# Finding the share of Mo replaced by Ta that gives Mo (bcc) a target longitudinal speed of sound

Using PBE in the unnamed plane-wave code, we looked for the share of Mo replaced by Ta at which the longitudinal speed of sound of Mo (bcc) equals 6.433 km/s to within 0.100 km/s. Only the settings 0, 25, 50, 75 and 100 % are available for runs, so the search is limited to these.

Starting from 75 %, the result is 4.419 km/s. The value is too low, and one run cannot show which direction helps, so we add a run at 50 %, giving 4.948 km/s.

The change was in the right direction but not large enough, so the next run at 25 % goes further and gives 5.705 km/s. A linear estimate based on the last two runs suggests about 1 %, so the next run is at 0 %, which comes out at 6.431 km/s. This meets the tolerance, and the search is finished.